The aim is the share of S replaced by Se at which TaCu3S4 (P-43m) has an electronic permittivity of 6.18, within 0.04. Runs with PBE in VASP are used to find it. The available settings are limited to 0, 25, 50, 75 and 100 %.

Starting at 50 % gives a value of 6.43.

With the result too high and only one run so far, a second is made at 25 %: 6.20.

The value is close enough to the target, so no further run is needed. The search took two runs.